The question is which pressure gives In4SiO8 (C2/m) a lattice parameter a of 12.8550 Å, within 0.0200 Å. It was answered by calculations with r2SCAN in VASP. Calculations are available only at the following settings: 0, 1.5, 3 and 4.5 GPa.

The first run, at 1.5 GPa, gives 13.0095 Å. The value so far is too high. Since pressure usually shortens the lattice parameters, the next setting to try is 4.5 GPa, which gives 12.7579 Å. A straight line through the last two runs reaches the target at about 3.3 GPa. The nearest available setting is 3 GPa, which gives 12.8575 Å. The search is finished: the result lies within the tolerance, reached in three runs.